Which thickness of a film with (11-20) faces gives MgGeN2 (R3m) the ionisation energy we want?

I want the ionisation energy of MgGeN2 (R3m) to come to 5.235 eV, within 0.010 eV, and I search for the thickness of a film with (11-20) faces that achieves this with r2SCAN+D3(BJ) calculations in VASP. All calculations start from structures relaxed with another method, r2SCAN. Runs are available at 4.8, 6.4, 8 and 9.6 Å and at no other setting.

The first calculation is at 9.6 Å. It gives 5.047 eV. Because the first setting was already the last one available in its direction, a value that is too low leaves me with one side to search. I pick 6.4 Å and obtain 5.234 eV. Close enough: the search finishes here, after two runs in total.